The task is to find, among 10 crystals that contain arsenic, one whose Debye temperature is 284.8 K, within 9.0 K. I calculate candidates one by one with PET-OMAD-S in UPET 0.3.1.

Here is the mean nearest-neighbour distance for each candidate, as known from earlier calculations.

| candidate | structure | mean nearest-neighbour distance (Å) |
|---|---|---|
| Nb2AsC | P6_3/mmc | 2.3248 |
| Ca2As5P | Cm | 2.5292 |
| Al4GaInAs4P2 | Pmm2 | 2.4118 |
| PdAsS | P2_13 | 2.3564 |
| Al2AsP | P4/mmm | 2.5713 |
| BaMg2As2 | P-3m1 | 2.8246 |
| Ga2InAs2P | P3m1 | 2.4403 |
| Ga5InAs4P2 | Pm | 2.4159 |
| In6SbAs3P2 | Cm | 2.5983 |
| BSi2As | I-42d | 2.1078 |

For crystals that contain arsenic, earlier results show the Debye temperature mostly falling as the mean nearest-neighbour distance rises. I use this to pick the next candidate. My first calculation is for BSi2As and gives 586.9 K. The value is too high. Next is In6SbAs3P2, with a larger mean nearest-neighbour distance of 2.5983 Å, and it gives 234.7 K. A straight line through the last two results puts the target at a mean nearest-neighbour distance of about 2.5285 Å. Of the crystals left, Ca2As5P comes nearest (2.5292 Å), and it gives 292.6 K. With 292.6 K, Ca2As5P meets the target. That takes three runs.